The question is at which biaxial strain in the (001) plane the density of states near the Fermi level of IrRe3 (I4/mmm) reaches 0.744 states/eV per atom, within 0.002 states/eV per atom. Calculations with PBE in SIESTA answer it. Runs are available only at -2, -1, 0, +1 and +2 %.

The first setting is 0 %. It gives 0.759 states/eV per atom. The value is above the target. The direction is not yet known. A second run at +2 % gives 0.831 states/eV per atom.

The value moved away from the target. So the next run is at −1 %, in the other direction. It gives 0.744 states/eV per atom. The search finished after three runs. The last result is within the tolerance.